## A target lattice parameter b among crystals of space group C222 that contain oxygen

This record follows a search through 11 crystals of space group C222 that contain oxygen for a lattice parameter b of 9.06 Å, within 0.06 Å. Each candidate is calculated in turn with SevenNet-l3i5, using SevenNet 0.13.0. The mean atomic mass of each candidate is already known and is listed below.

```json
[
  {"candidate": "ZrHfV2O8", "mean atomic mass (u)": 41.6},
  {"candidate": "Ti3NbO8", "mean atomic mass (u)": 30.4},
  {"candidate": "ZrTi3O8", "mean atomic mass (u)": 30.2},
  {"candidate": "HfSn3O8", "mean atomic mass (u)": 55.2},
  {"candidate": "TiSi3O8", "mean atomic mass (u)": 21.7},
  {"candidate": "Ti3WO8", "mean atomic mass (u)": 38.0},
  {"candidate": "ZrHf2NbO8", "mean atomic mass (u)": 55.8},
  {"candidate": "Zr3TiO8", "mean atomic mass (u)": 37.5},
  {"candidate": "HfV2O6", "mean atomic mass (u)": 41.8},
  {"candidate": "HfTi3O8", "mean atomic mass (u)": 37.5},
  {"candidate": "ZrHfTi2O8", "mean atomic mass (u)": 41.1}
]
```

We rely on a trend seen in earlier results for crystals of space group C222 that contain oxygen. Those with a higher mean atomic mass mostly have a larger lattice parameter b.

For the first candidate, HfSn3O8, the lattice parameter b comes out as 10.50 Å.

The result lies above the target, so the search moves to a lower mean atomic mass. ZrTi3O8, at 30.2 u, gives 10.06 Å.

The value is too high, which points to a lower mean atomic mass. The next choice, TiSi3O8 at 21.7 u, yields 8.74 Å.

The search ends here without a match. Judging by the results so far and the rule that guided the search, the crystal we are looking for should have a mean atomic mass between 21.7 u and 30.2 u, but none of the candidates not yet computed falls in that range. The closest result came from TiSi3O8, at 8.74 Å.